# Choosing one of the crystals of space group F-43m by its formation energy

My aim was to find a crystal among 13 crystals of space group F-43m with a formation energy of -0.54 eV/atom, allowing a deviation of 0.10 eV/atom. Each candidate was calculated separately with r2SCAN in VASP. I started from the known mean atomic mass of the candidates, listed below.

```
candidate	mean atomic mass (u)
CsInMoS4	67.42
Al2AsP	39.96
TaReW2	183.71
ZnAl4CdO8	29.55
Fe2PtPb	128.49
TiAlCuPt	83.37
Ta4FeTe4Se4	123.53
AlGa6InSb8	95.89
BaSrTaAlO6	52.89
AlCu2Ag	65.49
CsCuMoS4	60.09
KCaNbWO6	45.19
CsLiMoS4	52.01
```

Earlier results for crystals of space group F-43m show that those with a higher mean atomic mass mostly have a higher formation energy. I used this to guide my choice. I started with Fe2PtPb, which gave 0.18 eV/atom. The value was too high. I therefore picked AlGa6InSb8, with a lower mean atomic mass of 95.89 u, and got -0.22 eV/atom. The straight line through the two most recent results meets the target at a mean atomic mass of about 69.81 u. The nearest candidate still left was CsInMoS4 (67.42 u), which gave -0.58 eV/atom. So this is the crystal I was searching for, and I stopped at this point.